Using LAMMPS with rigid-ion Morse, we search for the biaxial strain in the (001) plane at which ZrTiO4 (Cmmm) has a density of 4.61 g/cm³, to within 0.01 g/cm³. Runs can be done at 0, +1.2, +2.4 and +3.6 %, but not at any setting in between or beyond.

At 0 %, the first result is 4.84 g/cm³. Physics helps here: stretching a crystal usually lowers its density. As the current value is too high, we move to +1.2 %. The result is 4.76 g/cm³.

A linear estimate from the last two runs points to about +3.4 %. We use +3.6 %, the nearest setting we can run, and obtain 4.61 g/cm³. That meets the target of 4.61 g/cm³. The search is complete after three runs.